The aim is to find which of 11 films that contain iodine has an ionisation energy of 5.0 eV, within 0.1 eV. The ionisation energy is calculated for one candidate at a time, with SCAN in VASP 6.6.1. The crystal structures had been relaxed with PBEsol before these calculations.

The band gap of each candidate is known from earlier calculations. The following table lists these values.

\begin{tabular}{lrrr}
\hline
candidate & crystal structure & film & band gap (eV) \\
\hline
Mg3H2I2Cl2(100) & – & 7 Å, I at the surface & 2.9 \\
InI(001) & Cmcm & 14.1 Å & 1.9 \\
KIO3(100) & P2\_1/m & 8.3 Å & 3.8 \\
LiIO3(10-10) & P6\_3 & 14.0 Å & 4.0 \\
Cd2P3I(001) & C2/c & 3.7 Å & 1.6 \\
CsI3(010) & Pnma & 13.6 Å & 2.1 \\
Cs2ZrI6(111) & Fm-3m & 13.3 Å & 2.2 \\
CsI(110) & rock salt & 8.1 Å & 3.9 \\
KI(001) & rock salt & 10.5 Å & 4.7 \\
Mg2AsI(11-20) & P3m1 & 8.2 Å & 1.7 \\
Na4H2ICl(11-20) & – & 7 Å, I at the surface & 3.9 \\
\hline
\end{tabular}

Earlier results for films that contain iodine show that those with a larger band gap mostly have a higher ionisation energy. This guides the choice of candidates.

The search starts with InI(001), which gives 5.3 eV. The result is above the target. The next candidate, Cd2P3I(001), has a smaller band gap of 1.6 eV and gives 5.1 eV. With this result, the target of 5.0 eV is met within the tolerance. The crystal sought has thus been found.